This section searches 12 crystals that contain aluminium for an elastic constant C44 of 105.61 GPa within 4.00 GPa, calculating one candidate after another with SevenNet-l3i5+D3(BJ) in SevenNet.

The table lists the formation energy of each candidate as obtained in earlier calculations.

```
candidate	structure	formation energy (eV/atom)
Sc5Al3N8	R-3m	-1.7784
AlCuNCl	P3m1	-0.8122
YScAl2O6	P-3m1	-3.3067
Al5GaN6	R3	-1.3890
Ba2TaAlO6	P4/mmm	-3.0364
LuAlGa2S6	R3	-1.1230
Sc4AlN5	I4/mmm	-1.9036
Al2Cd2Se5	P-3m1	-0.6494
LaYScAlO6	R3	-3.3631
Zn2AlAgS4	I-42m	-0.8407
Al4GaAs4P	I-4	-0.4489
Al3In2P5	R3m	-0.3992
```

For crystals that contain aluminium, earlier results indicate that the elastic constant C44 is mostly lower where the formation energy is higher. The search uses this as a guide.

Calculation begins with Sc5Al3N8, which gives 117.49 GPa. The value is above the target, which calls for a higher formation energy. Al5GaN6, at −1.3890 eV/atom, gives 104.15 GPa. This crystal is the one sought, and the search ends after two runs.